# Tuning the density of Ta2W (Fmmm) through the strain along [100] under uniaxial stress

The question was at which strain along [100] under uniaxial stress the density of Ta2W (Fmmm) reached 17.90 g/cm³, within 0.01 g/cm³. We answered it with PET-OMAD-S calculations in UPET. Runs were possible only at -0.75, 0, +0.75 and +1.5 %.

At 0 %, the first run gave 17.86 g/cm³. So far the result was too low. It is known that stretching a crystal usually lowers its density. That pointed to -0.75 % as the next setting. The run gave 17.89 g/cm³. That fell within the tolerance. No further run was needed.